Ni2PI (Cm): finding the biaxial strain in the (001) plane that gives the wanted density

The task: find the biaxial strain in the (001) plane at which Ni2PI (Cm) has a density of 6.310 g/cm³, within 0.010 g/cm³. We use PET-MAD-S 1.6 in UPET for each run. The calculations can be done at 0, +1.2, +2.4 and +3.6 %. No other settings are available.

First run: at 0 %, we get 6.486 g/cm³. With the value too high, we look to what we know: stretching a crystal usually lowers its density. This points to +2.4 %, which gives 6.307 g/cm³. That is within the tolerance, so the search stops here.